Target volume per atom of TiWO4 (Cmmm) and the corresponding biaxial strain in the (001) plane

The task is to find the biaxial strain in the (001) plane at which the volume per atom of TiWO4 (Cmmm) reaches 10.73 Å³, to within 0.02 Å³. Calculations with PET-OMAD-S in UPET are used to answer it. Only the settings -1.5, -0.75, 0, +0.75 and +1.5 % are available for calculation.

The first run, at +0.75 %, gives 10.83 Å³. With the current result too high, the search moves to -0.75 %, because stretching a crystal usually gives it more volume. The new value is 10.65 Å³. On a linear estimate the target lies at roughly -0.08 %, so the next run was at 0 %. It gives 10.74 Å³. That is close enough to the target, and the search stops at this point.